The aim of this numerical experiment is to find the pressure at which the lattice parameter a of AlGa6InSb8 (F-43m) reaches 12.452 Å, within 0.009 Å, using PBE calculations in VASP. Runs are available at 0, 0.5, 1, 1.5 and 2 GPa and at no other setting.

The first run, at 0 GPa, gives 12.544 Å. As the current result is too high and pressure usually shortens the lattice parameters, the search continues on the side this indicates, with 0.5 GPa. That run gives 12.498 Å. From a straight line through the last two points, the target should lie at about 1.00 GPa. The closest setting that can be used is 1 GPa, which yields 12.455 Å. The target of 12.452 Å is thus met within the tolerance, which concludes the search.